The aim of this experiment is to find the strain along [111] under uniaxial stress at which SiC (zinc blende) has a density of 3.21 g/cm³, with a tolerance of 0.01 g/cm³. The runs use PBE in Quantum ESPRESSO. Within this protocol, a run can be made at each of -3, -1.5, 0, +1.5 and +3 %, and at no setting outside this list.

Starting at 0 %, the result is 3.17 g/cm³. The value so far is too low. Since stretching a crystal usually lowers its density, the next run moves to -3 %, which gives 3.25 g/cm³.

A linear estimate from the last two points puts the target near -1.5 %, so the run is made at -1.5 %, the closest setting available, and gives 3.21 g/cm³. This value satisfies the tolerance, so the protocol stops at this point.

The table below lists all runs described above, in the order in which they were carried out.

```
strain (%)  density (g/cm³)
0                      3.17
-3                     3.25
-1.5                   3.21
```